We ask at which pressure the mean nearest-neighbour distance of WSnSe4 (P2/m) reaches 2.5752 Å within 0.0010 Å, and answer this with rev-vdW-DF2 calculations in VASP 6.6.1. We compute this quantity only at 0, 1, 2 and 4 GPa.

The first run, at 4 GPa, gives 2.5605 Å.

Because pressure usually brings the atoms closer together and the present value is too low, we choose 1 GPa as the next setting. It gives 2.5759 Å. The result meets the tolerance, and no further runs are needed.